Mo (bcc): the strain along [111] under uniaxial stress at which a target density is reached

For Mo (bcc), the strain along [111] under uniaxial stress is to be found at which the density comes to 9.965 g/cm³, with a tolerance of 0.006 g/cm³. The runs are done with PBE in SIESTA 5.4.2. No settings other than -1.2, 0, +1.2 and +2.4 % are accessible for the runs.

A starting run at 0 % yields 10.047 g/cm³. Because stretching a crystal usually lowers its density, a value that is too high indicates on which side the next setting should lie. The setting +1.2 % was taken and yielded 10.006 g/cm³. The linear estimate from the last two runs is about +2.4 %. At +2.4 %, the closest setting available, 9.967 g/cm³ is obtained. This result is accepted, as it falls within the tolerance of the target. The search required three runs.

The runs described in this section are listed below in chronological order.

| strain (%) | density (g/cm³) |
|---|---|
| 0 | 10.047 |
| 1.2 | 10.006 |
| 2.4 | 9.967 |